Finding a target mean nearest-neighbour distance among crystals of space group R-3

I want to find which of 11 crystals of space group R-3 has a mean nearest-neighbour distance of 1.7244 Å, within 0.0300 Å. I calculate the mean nearest-neighbour distance for one candidate at a time with r2SCAN+rVV10 in VASP.

For each candidate I already have the mean atomic mass:

| candidate | mean atomic mass (u) |
|---|---|
| Li2SbPO6 | 26 |
| Si3SnO6 | 30 |
| MgSiO3 | 20 |
| CrF6 | 24 |
| NaMo6Se8 | 82 |
| AgBiP2Se6 | 85 |
| CrCl3 | 40 |
| CrSiSe3 | 63 |
| LaI3 | 130 |
| CaMgC2O6 | 18 |
| MnCl3 | 40 |

From what I have seen before for crystals of space group R-3, the mean atomic mass and the mean nearest-neighbour distance tend to rise together. I pick candidates on that basis. Starting with MnCl3, I get a mean nearest-neighbour distance of 2.3758 Å. The result is above the target, so I picked CaMgC2O6, with a lower mean atomic mass of 18 u. Result: 1.4750 Å. The linear estimate from the last two results is a mean atomic mass of about 24 u. The closest remaining candidate is CrF6, at 24 u, which gives 1.7387 Å. That matches 1.7244 Å within tolerance, so I have my crystal.